Crystals of two elements: locating a crystal with a prescribed maximum zone-centre phonon frequency without LO shift

From 9 crystals of two elements, a crystal with a maximum zone-centre phonon frequency without LO shift of 525.51 cm⁻¹, within 10.00 cm⁻¹, was sought. Each candidate was calculated individually with PBE+D3(BJ) in VASP 6.6.1.

Values of the volume per atom from earlier calculations are given for all candidates in the table that follows.

| candidate | volume per atom (Å³) |
|---|---|
| Sb2S3 (C2/m) | 23.827 |
| MgCl2 (Cmcm) | 25.456 |
| CdI2 (P6_3mc) | 35.418 |
| BeCl2 (CdI2 type) | 17.307 |
| RbBr (CsCl type) | 34.681 |
| BiCl3 (C2/m) | 31.390 |
| WP2 (I4/mmm) | 13.295 |
| SbCl3 (R-3) | 32.143 |
| NbS2 (R-3m) | 18.889 |

Earlier results for crystals of two elements showed that those with a larger volume per atom mostly had a lower maximum zone-centre phonon frequency without LO shift. This guided the choice of candidates.

A first calculation for BiCl3 yielded a maximum zone-centre phonon frequency without LO shift of 239.85 cm⁻¹.

The result was too low, so a crystal with a smaller volume per atom was chosen next: BeCl2, with a volume per atom of 17.307 Å³. It gave 529.49 cm⁻¹.

This crystal met the requirement, and the search ended after two runs.